The aim is to establish, by PBEsol calculations in VASP, the biaxial strain in its plane at which the minimum direct gap of Bi2Te3 (single layer) equals 1.263 eV to within 0.005 eV. The settings that can be calculated are -1, 0, +1 and +2 %. Values in between cannot be run.

At 0 % the result is 1.237 eV. The value is below the target. With only one point the direction is unknown, so we tried +1 %, which gives 1.210 eV. The last two runs, joined by a straight line, point to about -1.0 %. The run at -1 %, the nearest available, gives 1.266 eV. The result is within tolerance of the target of 1.263 eV, and the search closes here.

The runs described above are listed below in the order in which they were carried out.

| strain (%) | minimum direct gap (eV) |
|---|---|
| 0 | 1.237 |
| 1 | 1.210 |
| -1 | 1.266 |